Target: a volume per atom of 17.640 Å³ for MoS2 (P6_3/mmc), within 0.010 Å³. Setting varied: strain along [1-100] under uniaxial stress. Each run is calculated with PET-OMat-S+D3(BJ) in UPET. Calculations can be performed at 0, +0.75, +1.5 and +2.25 % only.

Starting at 0 %, the run returns 17.478 Å³.

It is known that stretching a crystal usually gives it more volume. As the value so far is too low, +0.75 % is the appropriate next setting. It yields 17.558 Å³.

The last two runs define a straight line that meets the target at about +1.52 %. The nearest possible setting, +1.5 %, yields 17.637 Å³.

The result matches the target 17.640 Å³ within the tolerance, so no further runs are needed.